Debye temperature as a selection criterion for crystals of space group Pm-3m

Which of 10 crystals of space group Pm-3m has a Debye temperature of 175.01 K, within 20.00 K? The Debye temperature is calculated with MACE-MPA-0 in MACE, one candidate at a time.

The search is guided by the mean atomic mass, which is known for all candidates:

```
candidate  mean atomic mass (u)
Zn3PbTe4                  114.2
Ti3AuC                     70.5
ZnPb3Se4                  125.4
Sc4C3N                     28.7
Ca4Se3O                    51.7
Nb15Sn                     94.5
Ba3EuO4                    78.5
La3YN                     103.9
Sc3GaN                     43.7
Sc4CN3                     29.2
```

For crystals of space group Pm-3m, earlier results suggest that a higher mean atomic mass usually comes with a lower Debye temperature, so the choice follows that trend.

For Sc4C3N, chosen first, the result is 643.63 K. The result is above the target. The next candidate should have a higher mean atomic mass, and La3YN (mean atomic mass 103.9 u) gives 233.22 K. A straight line through the last two results puts the target at a mean atomic mass of about 114.6 u. Of the remaining candidates, Zn3PbTe4 comes nearest (114.2 u) and gives 186.43 K. Since this value is within the tolerance of the target, the crystal is the one sought, found after three runs.